Which biaxial strain in the (001) plane gives TiGa (P4/mmm) a strain normal to the plane of 1.109 %, to within 0.200 %? Runs with PBE in CP2K settle the question. Only the settings -2.4, -1.2, +1.2 and +2.4 % are available for runs.

Run one uses +1.2 % and returns -1.116 %. So far the result is too low. We know that a crystal that is stretched in a plane usually gets thinner across it. This tells us which side to search, and the next run uses -2.4 %, which gives 2.376 %.

The last two runs, joined by a straight line, suggest about -1.1 %. The closest available choice is -1.2 %, and it yields 1.163 %. The value is within the tolerance, and the search ends after three runs.